Among 9 crystals that contain titanium, we look for one whose mean nearest-neighbour distance comes to 2.15 Å, allowing 0.02 Å either way. We calculate the mean nearest-neighbour distance with PBEsol in VASP, one crystal at a time. For each candidate, the mean atomic mass is already available. The table below lists it.

```
candidate          mean atomic mass (u)
TiPbTeO2 (Pmm2)                      83
HfTi2VSi4 (Pmmm)                     55
TiPd (Pmma)                          77
Ti4VN5 (Immm)                        31
HfTiGe2 (Cmmm)                       93
TiNi2PdSi4 (Pm)                      48
Hf2Ti3N5 (Immm)                      57
ZrHfTi2Si4 (Pm)                      60
Ti3V3Si2C4 (P3m1)                    33
```

Let us use what is already known about crystals that contain titanium. For these crystals, earlier results show that a higher mean atomic mass mostly comes with a larger mean nearest-neighbour distance, and this helps us decide which candidate to try. To begin, we calculate TiPbTeO2 and obtain a mean nearest-neighbour distance of 2.23 Å. The result is above the target. Moving to a lower mean atomic mass leads to TiPd, whose mean atomic mass is 77 u. The calculation gives 2.70 Å. With TiPd, the value went the wrong way, even though the rule of thumb suggested otherwise. This shows that the mean atomic mass alone does not decide the result. The search goes on. Since the value exceeds the target, the next candidate should have a lower mean atomic mass. The calculation for Ti4VN5, whose mean atomic mass is 31 u, gives 2.08 Å. A linear estimate from the last two results suggests a mean atomic mass of about 36 u. Among the crystals still left, Ti3V3Si2C4 is nearest, at 33 u. Its result is 2.14 Å. We can stop here: this crystal meets the target of 2.15 Å.